Question: at which biaxial strain in the (001) plane does the volume per atom of MnFeCo2Ni4 (Pmm2) reach 11.409 Å³, within 0.010 Å³? Answered with MEAM calculations in LAMMPS 22 Jul 2025. Calculations can be done at 0, +0.75, +1.5 and +2.25 % only.

Starting at 0 %, the result is 11.252 Å³.

Current value: too low. It is known that stretching a crystal usually gives it more volume. This points to +0.75 % as the next setting, and it gives 11.329 Å³.

The last two points put the target near +1.53 % on a straight line. Run at +1.5 %, the nearest available, gives 11.404 Å³.

The search ends at +1.5 %. Value 11.404 Å³, target 11.409 Å³, three runs in total.